# Which share of S replaced by Se brings the band gap of BaS (rock salt) to a set value?

Which share of S replaced by Se gives BaS (rock salt) a band gap of 1.97 eV, to within 0.01 eV? Runs with PBE+D3(BJ) in PySCF settle the question. You start from structures that were already relaxed with PBEsol. For this task, you pick your runs from 0, 25, 50, 75 and 100 % and from nothing else.

The first run, at 25 %, gives 2.12 eV. The value is above the target. A single run gives no direction, so you try 75 % next and get 2.01 eV. A straight line through the two latest points meets the target at roughly 93 %. At 100 %, the nearest setting, the result is 1.97 eV. That meets the target within the tolerance. The search ends here, after three runs.